This page records a search for the biaxial strain in the (100) plane that brings the in-plane stress of TiCu (P4/nmm) to -3.200 GPa (tolerance 0.300 GPa), using PET-OMAD-S as implemented in UPET. Only the following settings can be computed: -2.4, -1.2, +1.2 and +2.4 %.

At -1.2 %, the initial calculation yields -1.618 GPa.

The result up to this point is too high. Given that more stretching needs more tensile stress, the setting -2.4 % is taken next, and it gives -3.317 GPa. As this lies within the tolerance around the target value, -3.200 GPa, the search stops here after two runs.